This entry records the search for the pressure at which the mean nearest-neighbour distance of CaAl2SnO6 (R32) reaches 1.917 Å, within 0.002 Å. Each run is a rigid-ion Morse calculation performed in LAMMPS 22 Jul 2025. Calculations are available only at the following settings: 0, 5, 10 and 15 GPa.

Starting at 5 GPa, the value obtained is 1.929 Å. So far the result is too high. It is known that pressure usually brings the atoms closer together. The search therefore moves to 15 GPa, which yields 1.905 Å. A linear estimate based on the last two results places the target near 10.0 GPa. The closest setting that can be used is 10 GPa, and it yields 1.916 Å. The deviation from the target is within the tolerance, and the search stops here.